The task is to find, among 11 crystals that contain nickel, a crystal with a bulk modulus of 120 GPa, within 4 GPa. Candidates are calculated one at a time with MACE-MPA-0 in MACE 0.3.16.

Previously calculated values of formation energy are as follows.

```
candidate,structure,formation energy (eV/atom)
MnFe4Ni3Pt2,Pm,-0.1174
TiNi,CsCl type,-0.3523
Co4Ni3Mo,P-4m2,0.0206
Ni3PdSiGe,P2_1/m,-0.4330
NiPdPt2Si2Ge2,Pm,-0.5085
Co3Ni3N2,P321,0.0188
AlNi2AuSb2,R3m,-0.2431
Ni3Pt,Cu3Au type,-0.0629
LaNiPd4,Cmmm,-0.5395
Co3NiPtRu5,P4mm,0.1721
Ni3PdGe4,Cc,-0.3191
```

Earlier results for crystals that contain nickel show that a higher formation energy mostly comes with a higher bulk modulus. This trend guides the choice of candidates.

For Co4Ni3Mo, the first candidate, the bulk modulus comes out as 215 GPa.

The value lies above the target, so Ni3PdSiGe, whose formation energy is lower at −0.4330 eV/atom, is calculated next. It gives 170 GPa.

With the result too high, the search turns to a lower formation energy. LaNiPd4, with −0.5395 eV/atom, gives 118 GPa.

This lies inside the tolerance, which identifies this crystal as the one sought.